The question here is simple: which share of Y replaced by Hf gives YB2 (P6/mmm) a bulk modulus of 155.6 GPa, to within 4.0 GPa? We answer it step by step with PET-OMAD-S calculations in UPET. Only the following settings are available for the runs: 0, 33.3, 66.7 and 100 %.

Starting at 100 %, we obtain 225.9 GPa.

Our first run sat at one end of the range of settings, and the value it gave was too high. The only way forward is towards the other end, so we try 33.3 % next and obtain 180.4 GPa.

Since the last step did not go far enough, we carry on in the same direction to 0 % and obtain 153.9 GPa.

This lies within the tolerance, so the search is finished after three runs.